The aim was to find the biaxial strain in the (110) plane at which the minimum direct gap of Si (diamond) reached 2.28 eV, within 0.02 eV. This was answered with PBE calculations in FLEUR. The structures used here came from an earlier relaxation with PBEsol. Only the settings 0, +0.75, +1.5 and +2.25 % were available for the runs.

The first run, at +2.25 %, gave 2.16 eV. With the first run already at the end of the available settings and its result too low, only one side was left to search. The run at +0.75 % followed and gave 2.42 eV.

A linear estimate from the last two runs put the target at about +1.56 %. The run was made at +1.5 %, the nearest available, and gave 2.29 eV. That met the target of 2.28 eV within the tolerance, so the search stopped.